### Which biaxial strain in its plane brings PtSnTe4 (single layer) to the set electron affinity

Goal: find the biaxial strain in its plane at which the electron affinity of PtSnTe4 (single layer) reaches 4.702 eV, within 0.008 eV. Calculations with RPBE in GPAW 26.7.0 answer this. The settings open to us are limited to 0, +1.2, +2.4 and +3.6 %.

At +3.6 % the result is 4.851 eV. Since the first run was at the end of the range and already came out too high, the search can move in one direction only. +2.4 % gives 4.796 eV. The last two runs give a linear estimate of about +0.3 %. Nearest available: 0 %, with 4.697 eV. Close enough to 4.702 eV, and the search stops here.